## Matching a required effective hole mass within crystals of space group C2/m

The search covers 8 crystals of space group C2/m and seeks an effective hole mass of 0.263 mₑ, within 0.060 mₑ. The effective hole mass of each candidate is calculated separately with PBE+D3 in CP2K.

Earlier calculations provide the band gap for all candidates. These values are collected below.

| candidate | band gap (eV) |
|---|---|
| CaMgCl4 | 4.639 |
| Bi4TeS5 | 0.666 |
| AlCl3 | 5.030 |
| NaTlSb2Se4 | 0.327 |
| NaTlSb2S4 | 0.396 |
| NaTlSb2Te4 | 0.451 |
| La2LuAlO6 | 3.725 |
| GeSnF8 | 3.043 |

The choice of candidates is guided by earlier results for crystals of space group C2/m, in which a larger band gap mostly coincides with a larger effective hole mass. Starting with CaMgCl4, the effective hole mass is found to be 1.147 mₑ. To bring the value down, the next candidate is GeSnF8, with a smaller band gap of 3.043 eV. Its result is 3.556 mₑ. Against the rule of thumb, the result for GeSnF8 lies further from the target. The band gap alone does not determine the outcome, so the search proceeds. To bring the value down, the next candidate is NaTlSb2Se4, with a smaller band gap of 0.327 eV. Its result is 0.205 mₑ. This is the crystal that was looked for, and the search ends.